Which of the crystals of space group Pm that contain nitrogen has the wanted band gap

Which of 14 crystals of space group Pm that contain nitrogen has a band gap of 0.38 eV, within 0.09 eV? The band gap is calculated with PBE in the unnamed code, one candidate at a time. Earlier calculations give the mean nearest-neighbour distance of each candidate:

```
candidate    mean nearest-neighbour distance (Å)
Si5PbN8                                    1.773
AlGa2As2N                                  2.184
HfGeSn4N8                                  1.997
Y2Sc3InN6                                  2.164
AlGa2InPN3                                 2.032
ZrTa2CN2                                   2.123
Si4GePbN8                                  1.781
Si5GeN8                                    1.750
ZrSi2N4                                    1.801
GaIn2BN4                                   1.815
Ga3AlN4                                    1.935
AlIn5Sb4AsN                                2.538
Ga2In2As3N                                 2.327
ScAl2InN4                                  1.957
```

Among crystals of space group Pm that contain nitrogen, a larger mean nearest-neighbour distance has mostly gone with a smaller band gap in earlier results. The choice follows this trend. First: AlGa2As2N. Result: 0.00 eV. Since the value is too low, ZrTa2CN2 is tried next for its smaller mean nearest-neighbour distance of 2.123 Å. It gives 0.00 eV. The last result is too low. A smaller mean nearest-neighbour distance points to AlGa2InPN3 (2.032 Å), which gives 0.00 eV. Too low. Next comes ScAl2InN4, with a smaller mean nearest-neighbour distance of 1.957 Å. Result: 2.12 eV. By a straight line through the two latest results, the target lies near a mean nearest-neighbour distance of 2.019 Å. HfGeSn4N8, at 1.997 Å, is nearest and gives 0.41 eV. This crystal meets the target of 0.38 eV, and the search ends after five runs.